This search covers 13 crystals that contain aluminium. It seeks an effective hole mass of 1.15 mₑ (tolerance 0.04 mₑ) and calculates it with GLLB-SC in GPAW for one candidate at a time. Structures were relaxed beforehand with PBE. Earlier calculations give the following minimum direct gap for the candidates.

```
candidate  structure  minimum direct gap (eV)
Ga3AlN4           Pc                    3.674
AlCuS2         I-42d                    3.622
Al5GaN6         P3m1                    5.227
YAl3Ga2N6       P3m1                    3.655
Al4InBN6        P3m1                    2.419
Al5InSb6        P31m                    1.542
YAl4BN6         P3m1                    4.272
AlGa5P6           Cm                    2.717
Al2O3           R-3c                    9.238
Al2GaP3         P3m1                    3.189
Al2GaSb3        P3m1                    0.801
Al3As2P         P3m1                    3.381
AlIn3N4           Pm                    1.033
```

The choice is guided by earlier results for crystals that contain aluminium: where the minimum direct gap is larger, the effective hole mass is mostly larger as well.

First: Al4InBN6, with an effective hole mass of 0.85 mₑ. The result falls short, so the search moves to a larger minimum direct gap: Ga3AlN4 (3.674 eV) yields 0.47 mₑ. Ga3AlN4 goes the wrong way despite its minimum direct gap. Other factors count too, and the search continues. To bring the value up, Al2O3 follows, whose minimum direct gap of 9.238 eV is larger. Result: 1.12 mₑ. Target met: Al2O3 gives 1.12 mₑ, after three runs.